### Finding, among crystals of four elements, a crystal that meets a required band gap

The question here is which of 11 crystals of four elements has a band gap of 2.85 eV, within 0.10 eV. The band gap is calculated with r2SCAN in GPAW, for one candidate at a time. All structures had first been relaxed with LDA, and the present calculations were carried out on these relaxed structures. The mean atomic mass is already known for every candidate and is listed in the table below.

```
candidate   structure  mean atomic mass (u)
AlIn3B2As6         Cm                    70
AlGa3As3P          Pm                    61
CsKH2F4          I422                    31
Al2GaInSe6         R3                    71
Na2Hg2SeC       P-6m2                    90
Ga5InSbN5        P3m1                    55
Ba2ZrTiO6       Fm-3m                    51
ScAlGa2S6          R3                    40
Sr2ZrTiO6       Fm-3m                    41
NaAg2SbS4       I-42m                    61
Na2TaNbO6      P4/mmm                    42
```

Earlier results for crystals of four elements show that those with a higher mean atomic mass mostly have a smaller band gap. This guides the choice among the candidates.

For the first candidate, AlGa3As3P, the band gap is found to be 1.51 eV.

Since the result falls short of the target, we turn to a lower mean atomic mass and take Ba2ZrTiO6, with 51 u, which gives 2.90 eV.

The value lies within the tolerance, so this is the crystal the search was meant to find.